### Finding the pressure that gives Ta2NbVO10 (Pm) its wanted lattice parameter a

Calculations with r2SCAN in VASP tell us at which pressure the lattice parameter a of Ta2NbVO10 (Pm) equals 3.908 Å within 0.002 Å. The available runs use 0, 1.5, 3 and 4.5 GPa, and nothing lies in between.

Starting at 3 GPa, we find 3.894 Å. So far the value is too low. We know that pressure usually shortens the lattice parameters. This points to 1.5 GPa as the next setting, and it yields 3.907 Å. The search ends here, since the result matches 3.908 Å within the tolerance.